## Tuning the minimum direct gap of SiGe5N8 (Pm) through the biaxial strain in the (001) plane

I wanted to find the biaxial strain in the (001) plane at which SiGe5N8 (Pm) has a minimum direct gap of 2.489 eV (tolerance 0.008 eV), so I ran GPAW with LDA at several settings. Runs are possible only at 0, +0.5, +1 and +1.5 %.

At 0 %, the first result was 2.646 eV. The value from my first run was too high, and that run had used the last setting available in that direction. That left one side only, so I tried +0.5 % and got 2.598 eV. Following a straight line through the last two results, I expected the target near +1.64 %. So I tried +1.5 %, the nearest setting, and got 2.484 eV. This meets the target of 2.489 eV within the tolerance, and I ended the search after three runs.